The aim is to find, among 11 crystals of space group Cm, one with an effective hole mass of 0.42 mₑ, give or take 0.10 mₑ. Candidates are calculated one by one with PBEsol in VASP.

Earlier calculations already give the band gap of each candidate:

```
candidate       band gap (eV)
Al2Ga5InAs8              0.35
Ga4InP5                  1.38
Zn5SeS4                  1.81
Zr3HfO8                  4.42
Al3In5As4P4              0.63
ZnCd3Se4                 0.59
Al4Ga2Sb5As              0.47
Al5In3Sb2As2P4           0.54
Al7As2P3N2               0.80
Zn3Cd4Te6Se              0.71
ScAl3N4                  3.62
```

Earlier results for crystals of space group Cm show that those with a larger band gap mostly have a larger effective hole mass, which helps guide the choice.

1. Candidate one is Zr3HfO8, and it gives 3.55 mₑ.
2. Too high, so the next pick has a smaller band gap. That is Al7As2P3N2, at 0.80 eV, and it comes out at 0.47 mₑ.

That matches 0.42 mₑ closely enough, so this crystal is the one.